We looked for the pressure at which the lattice parameter b of K6Si2O7 (P2_1/c) comes to 8.448 Å, allowing a tolerance of 0.020 Å. Each run used r2SCAN in VASP. Bear in mind that we can only look at 0, 4, 8 and 16 GPa, since those are the settings for which runs can be done here.

The search begins at 4 GPa, which gives 8.728 Å. The value so far is too high. Since pressure usually shortens the lattice parameters, the next setting to try is 16 GPa, which gives 8.459 Å. The run at 16 GPa gives 8.459 Å, which lies within tolerance of the target, so the search stops after two runs.